Here we search 12 crystals that contain gallium for a band gap of 1.380 eV, allowing 0.070 eV either way. Every calculation is an LDA run in Quantum ESPRESSO 7.5, made for one candidate before moving on. The crystal structures had been relaxed beforehand with PBE. The known mean atomic masses of the candidates are these.

| candidate | mean atomic mass (u) |
|---|---|
| Ga2BAs3 (P3m1) | 62.50 |
| GaS (NiAs type) | 50.89 |
| GaIn2SbAs2 (P3m1) | 95.16 |
| Ga2SbP (P3m1) | 73.05 |
| GaP (zinc blende) | 50.35 |
| Ga4As3P (P3m1) | 66.83 |
| AlGaSbP (R3m) | 62.36 |
| Ga5As2P3 (R3m) | 59.14 |
| Al2Ga3As5 (I-4m2) | 63.77 |
| AlGa5N6 (P31m) | 38.30 |
| GaN (wurtzite) | 41.87 |
| GaTe (NiAs type) | 98.66 |

Among crystals that contain gallium, a higher mean atomic mass has mostly gone with a smaller band gap in earlier results, and this guides which candidate to try.

Take Ga4As3P first. Its calculated band gap is 0.213 eV. To bring the value up, we move to AlGa5N6, whose mean atomic mass of 38.30 u is lower. Its result is 2.095 eV. A straight line through the last two results puts the target at a mean atomic mass of about 49.14 u. Of the candidates left, GaP (50.35 u) comes nearest, and it gives 1.355 eV. That matches the target of 1.380 eV, so this crystal is the one sought.